### Finding the strain along [11-20] under uniaxial stress that gives ZrSeS (P3m1) a target transverse strain

This workflow looks for the strain along [11-20] under uniaxial stress that brings the transverse strain of ZrSeS (P3m1) to -0.249 %, with a tolerance of 0.050 %. The calculations use optB88-vdW in CP2K. No run can be made at settings other than -2.4, -1.2, +1.2 and +2.4 %.

The starting point is +2.4 %, and the result there is -0.513 %.
The next setting follows from the fact that a crystal that is stretched in one direction usually shrinks across it. Since the value so far is too low, the run is made at -1.2 %, and the result is 0.248 %.
A straight line through the last two runs reaches the target at about +1.2 %. The nearest available setting is +1.2 %, which gives -0.252 %.
This result is within the tolerance, so the search ends here.